The goal is to find, among 12 crystals of space group P2/m that contain oxygen, one with a formation energy of -2.28 eV/atom ± 0.05 eV/atom. Each candidate is calculated with PBE in GPAW 26.7.0. The table lists the volume per atom of each candidate, taken from earlier calculations.

| candidate | volume per atom (Å³) |
|---|---|
| Si3SnO8 | 9.14 |
| Mg5ZnO6 | 9.70 |
| VAlCu4O8 | 10.38 |
| Ru3WO8 | 10.89 |
| Si3GeO8 | 8.53 |
| VZn4AlO8 | 10.52 |
| HfSn3O8 | 12.60 |
| Mg4SiSnO8 | 10.33 |
| Si2GeSnO8 | 9.55 |
| Cu7AgO4 | 14.06 |
| Cu4SiSnO8 | 10.69 |
| Mg3ZnCdO5 | 10.54 |

In earlier results for crystals of space group P2/m that contain oxygen, the formation energy is mostly higher where the volume per atom is larger. The search relies on this within these crystals.

We start with Si2GeSnO8. Its formation energy comes out as -1.99 eV/atom. That is too high, so a crystal with a smaller volume per atom comes next: Si3SnO8, with a volume per atom of 9.14 Å³. It gives -2.20 eV/atom. A linear estimate from the last two results points to a volume per atom near 8.98 Å³. The closest remaining candidate is Si3GeO8, at 8.53 Å³, with a result of -2.28 eV/atom. With this result, the sought crystal is found and the search is complete.